The pressure is varied for Li2TaNbO6 (R-3). The aim is a band gap of 4.74 eV, with a tolerance of 0.01 eV. GPAW computes each run with HSE06@PBE. A separate relaxation with PBE gave the crystal structures. Only the following settings can be computed: 0, 2.5, 5 and 7.5 GPa.

The search begins at 0 GPa. This gives 4.72 eV. An extreme setting was tried first. The value there is too low. Only one direction is left open. Setting 5 GPa is run next. It yields 4.84 eV. The runs at 0 GPa and 5 GPa lie on either side of the target. A run at 2.5 GPa, between them, follows. It returns 4.78 eV. Setting 0 GPa and setting 2.5 GPa sit next to each other. Their results enclose 4.74 eV. Neither is within the tolerance. We report 0 GPa, which gives 4.72 eV. The target would be reached at about 0.8 GPa by linear interpolation.